It was to be found which of 12 films that contain tantalum reaches a density of states near the Fermi level of 0.42 states/eV per atom, within 0.02 states/eV per atom. For this, the candidates were calculated one at a time with PBEsol, using Quantum ESPRESSO 7.5.

The table below gives the mean nearest-neighbour distance for each candidate, as obtained in earlier calculations.

```
candidate	crystal structure	film	mean nearest-neighbour distance (Å)
TaN(10-10)	P-62m	16.5 Å	2.08
TaNbW2Mo2(010)	Amm2	9.0 Å	2.70
TiTa2C3(10-10)	P-3m1	5.4 Å	2.01
TaMoCN(11-20)	P-6m2	7.3 Å	2.07
TaNiSi(110)	half-Heusler	7.9 Å	2.37
Ta3V2C5(001)	Immm	23.0 Å	2.14
Ta2MoSi6(001)	C222	13.1 Å	2.54
TiTaC2(110)	P4/mmm	8.8 Å	2.12
TaNbRu2(100)	P2/m	4.5 Å	2.56
HfTa3(010)	Cmmm	11.8 Å	2.82
HfTaC2(10-10)	R-3m	3.7 Å	2.12
TaNbN2(010)	Pmm2	10.3 Å	2.15
```

The candidates were chosen with the help of earlier results for films that contain tantalum, in which a larger mean nearest-neighbour distance mostly goes together with a higher density of states near the Fermi level. For HfTaC2(10-10), the first candidate, the density of states near the Fermi level came out as 0.34 states/eV per atom. To bring the result up, TaNbN2(010) was taken next, as its mean nearest-neighbour distance of 2.15 Å is larger. It gave 0.41 states/eV per atom. This agrees with the target of 0.42 states/eV per atom within the tolerance, and the search was concluded with this crystal. In total, two runs were made.